The task is to pick out, from 11 films with (001) faces, a crystal whose net spin moment per atom is 1.06 μB within 0.08 μB. Candidates are run one after another with r2SCAN in the unnamed code. Before these runs the structures were relaxed with a different method, PBEsol.

Earlier calculations already give the density of states near the Fermi level of every candidate. Listed below.

```
candidate,crystal structure,film,DOS within 0.2 eV of the Fermi level (states/eV per atom)
FeCo(001),Imma,15.9 Å,0.514
Fe2Si(001),I4/mmm,17.6 Å,0.713
NbVSe4(001),P2_1/c,11.5 Å,0.418
HfVSe4(001),P2_1/c,11.9 Å,0.384
CoNiRh2(001),–,"8 Å, Ni at the surface",1.099
FeMoSi2(001),P2_1,9.4 Å,0.565
SrVPbO4(001),–,"13 Å, Pb at the surface",0.361
NbMnSi2(001),P2_1,14.3 Å,0.507
Ni4Pd2Pt3(001),–,"12 Å, Pd at the surface",1.089
FeCo2(001),–,"8 Å, Fe at the surface",0.824
CoCu(001),P2/m,12.1 Å,0.495
```

Within films with (001) faces, earlier results suggest that a higher density of states near the Fermi level mostly means a larger net spin moment per atom. Candidates picked with that in mind.

For FeCo2(001), taken first, the calculated net spin moment per atom is 2.10 μB. Since the last result is too high, tried NbVSe4(001) (a lower density of states near the Fermi level, 0.418 states/eV per atom) and got 0.26 μB. A straight line through the last two results puts the target at a density of states near the Fermi level of about 0.595 states/eV per atom. Nearest of those left is FeMoSi2(001), at 0.565 states/eV per atom, and it gives 0.63 μB. The last two results, joined by a straight line, meet the target at a density of states near the Fermi level of about 0.736 states/eV per atom. Of the remaining crystals, Fe2Si(001) (0.713 states/eV per atom) is closest. It gives 1.27 μB. Search closed without a match. Going by the results so far and the rule used to guide the search, the crystal sought should have a density of states near the Fermi level between 0.565 states/eV per atom and 0.713 states/eV per atom, but none of the untried candidates falls in that range. Closest result: Fe2Si(001), at 1.27 μB.